### Finding a desired effective hole mass among crystals of four elements

We look among 10 crystals of four elements for one with an effective hole mass of 2.12 mₑ, within 0.08 mₑ. The effective hole mass is calculated for one candidate at a time, with LDA in GPAW. The structures come from an earlier relaxation with PBEsol.

For each candidate, the minimum direct gap is known from earlier calculations. The values are as follows.

```
candidate           minimum direct gap (eV)
KLiHgTe2 (I-4m2)                      0.434
NbTl3Se2S2 (Fmm2)                     1.489
Sc2AlGaS6 (R3)                        1.751
AgCNO (R3m)                           1.598
BaTiAl2O6 (P4/mmm)                    0.897
Ca2TiGeN4 (I-4)                       2.889
BaCuSF (P4/nmm)                       1.473
Al4Sb2AsP (I-42m)                     0.594
BaSrZr2O6 (Fm-3m)                     3.181
NaCNO (R3m)                           4.358
```

The choice follows a trend from earlier results for crystals of four elements: where the minimum direct gap is larger, the effective hole mass is mostly larger. We start with NbTl3Se2S2. It gives 0.48 mₑ. Below the target, the search moves to a larger minimum direct gap and takes NaCNO (4.358 eV). This gives 2.38 mₑ. This is too high, so a crystal with a smaller minimum direct gap is next: BaSrZr2O6, with 3.181 eV. It gives 1.21 mₑ. The search ended without a match. The results so far and the search rule place the wanted minimum direct gap between 3.181 eV and 4.358 eV. No untried candidate falls in that range. The closest result was that of NaCNO, at 2.38 mₑ.